### Tuning the density of GaIn3As4 (R3m) by strain along [0001] under uniaxial stress

Calculations with PET-OMAD-S in UPET 0.3.1 are used to find the strain along [0001] under uniaxial stress at which GaIn3As4 (R3m) attains a density of 5.450 g/cm³, to within 0.007 g/cm³. Runs can be carried out at 0, +1.2, +2.4 and +3.6 %, and at no other setting.

The opening run is made at 0 % and gives 5.507 g/cm³.

The value obtained so far is too high. Since stretching a crystal usually lowers its density, the next run uses +1.2 %, which gives 5.471 g/cm³.

A linear estimate from the last two results places the target near +1.9 %. The closest setting available, +2.4 %, yields 5.435 g/cm³.

The search ends without a setting that satisfies the tolerance. The results for +1.2 % and +2.4 %, adjacent among the available settings, bracket the target of 5.450 g/cm³ without falling within the tolerance of it. The closest result is 5.435 g/cm³, obtained with +2.4 %. A straight line between the two results meets the target near +1.9 %.